## Search among crystals that contain aluminium for a specified value of the c-axis Drude plasma energy

Which of 11 crystals that contain aluminium has a c-axis Drude plasma energy of 8.03 eV, to within 0.20 eV, is determined by calculating one candidate after another with r2SCAN in the unnamed code. The Fermi velocity of each candidate, known from earlier calculations, is listed in the following table.

| candidate | mean Fermi velocity (×10⁵ m/s) |
|---|---|
| TiAlIr (I4mm) | 2.6 |
| Al2CuIr (P4/mmm) | 7.4 |
| SrAlSi (P-6m2) | 6.0 |
| AlCu2Ag (P4mm) | 11.4 |
| AlCu2Pt (P-3m1) | 6.4 |
| Mo2AlC (P-6m2) | 3.7 |
| Ti2AlPt (P3m1) | 2.7 |
| AlMoN2 (P3m1) | 2.4 |
| TiNb2Al (P4/mmm) | 2.7 |
| AlGaCo2 (P4/mmm) | 2.4 |
| TiAlW2 (P4/mmm) | 4.4 |

For crystals that contain aluminium, a higher Fermi velocity has been found in earlier results to go mostly with a higher c-axis Drude plasma energy, and the selection was guided accordingly. The first candidate is TiAlW2, for which a c-axis Drude plasma energy of 6.77 eV is obtained. A crystal with a higher Fermi velocity is required because the result lies below the target. AlCu2Pt, with a Fermi velocity of 6.4 ×10⁵ m/s, is calculated next and gives 4.39 eV. For AlCu2Pt, the deviation from the target increased rather than decreased, indicating that the Fermi velocity does not fully account for the result. The search proceeds nonetheless. Since the value is too low, the search moves to a higher Fermi velocity. For AlCu2Ag, with 11.4 ×10⁵ m/s, 8.10 eV is obtained. As this value lies within the tolerance of the target, the search among the crystals was concluded with this candidate.